Sought here is the biaxial strain in the (001) plane at which KY2CuS4 (Cmcm) attains a band gap of 0.93 eV, within 0.01 eV, as calculated with PBEsol in the unnamed code. Runs are restricted to -1, -0.5, 0, +0.5 and +1 %, and no intermediate settings can be computed.

The first run, at 0 %, gives 0.87 eV.

Since the value is too low and the direction is not yet known, a second run follows at -0.5 %, giving 0.84 eV.

The last two runs, joined by a straight line, point to about +1.00 %. Taking the nearest setting, +1 %, gives 0.93 eV.

This lies within the tolerance, and the search ends here.